Goal: find the share of Mg replaced by Zn at which the mean nearest-neighbour distance of Mg2In3Cd3 (P1) reaches 2.965 Å, within 0.030 Å. We run PBEsol calculations in the unnamed plane-wave code. We can run the calculations only at 0, 25, 50, 75 and 100 %.

First run at 0 %: 3.104 Å. The value from the first run, at an end of the range, is too high. The search therefore continues on the remaining side with 50 %, and the result is 3.028 Å. We fit a straight line to the last two runs, which hits the target near 91 %. The run at 100 %, closest to that, gives 2.853 Å. The linear estimate from the last two runs points to 68 %. We run at 75 %, the closest setting we have, and get 2.865 Å. The target of 2.965 Å lies between the results for 50 % and 75 %, which are neighbouring settings, but neither result falls within the tolerance. The closest is 50 %, with 3.028 Å. A straight line between the two results reaches the target at about 60 %. The search ends without a match.